## Searching among crystals of two elements for a given transverse speed of sound

The question addressed here is which of 13 crystals of two elements has a transverse speed of sound of 2.48 km/s, within 0.08 km/s. The transverse speed of sound is calculated with PBEsol in VASP 6.6.1 for one candidate at a time.

Previous calculations supply the mean nearest-neighbour distance of all candidates considered here, which are listed in the following table.

```
candidate,structure,mean nearest-neighbour distance (Å)
TiMo3,P4/mmm,2.70
CoPt,Pmma,2.58
Re2W3,R-3m,2.68
AlCo,P2_13,2.36
GaTe,rock salt,2.90
BaH2,Pnma,2.64
YGa2,P6/mmm,2.65
AlNi3,Cu3Au type,2.49
TaW,Fd-3m,2.78
FeRu,P4/mmm,2.54
Al3Cu2,P-3m1,2.46
TaNi,P4/nmm,2.56
MgRh,CsCl type,2.67
```

Previous results for crystals of two elements suggest an opposing trend: where the mean nearest-neighbour distance is larger, the transverse speed of sound is mostly lower, and the search draws on this.

For the first candidate, Al3Cu2, the result is 3.24 km/s.

The result is too high, so a candidate with a larger mean nearest-neighbour distance is needed, and BaH2, at 2.64 Å, gives 1.95 km/s.

From a straight line through the last two results, the target should correspond to a mean nearest-neighbour distance of roughly 2.57 Å, and the nearest remaining candidate, TaNi with 2.56 Å, gives 2.47 km/s.

This is accordingly the crystal that the search set out to find.